Using MACE-MPA-0 in MACE, candidates among 14 crystals that contain selenium are calculated one by one until one has a density within 0.100 g/cm³ of 4.249 g/cm³.

Known in advance is the mean atomic mass of every candidate:

| candidate | structure | mean atomic mass (u) |
|---|---|---|
| Li2Al2SeS3 | C2 | 30.37 |
| ZnHg3Se2S2 | P3m1 | 111.15 |
| ZnPbTeSe | R3m | 119.79 |
| Mg2Zn2Te3Se | Fmm2 | 80.14 |
| Ge3SnSe4 | Pm-3m | 81.56 |
| Zn4Te2SeS | P2/m | 78.47 |
| Mg3ZnSe4 | C2/m | 56.77 |
| GaTlSe2 | I222 | 108.01 |
| La8SeS7O4 | P1 | 73.93 |
| Zn6SeS5 | P3m1 | 52.63 |
| Zn4Cd2Se3S3 | Cm | 68.29 |
| InGe2Sb3Se8 | C222 | 89.79 |
| Mg2ZnSe2S | I-4m2 | 50.67 |
| Cd3Se2S | I-4m2 | 87.87 |

Since earlier results for crystals that contain selenium mostly pair a higher mean atomic mass with a higher density, this trend directs the search. Starting with ZnPbTeSe, the result is 5.768 g/cm³. Since the value is too high, the search moves to a lower mean atomic mass. The choice is Cd3Se2S (87.87 u), which gives 5.056 g/cm³. A straight line through the last two results puts the target at a mean atomic mass of about 51.69 u. Of the crystals left, Zn6SeS5 comes nearest (52.63 u) and gives 4.206 g/cm³. Match found. The search is complete after three runs.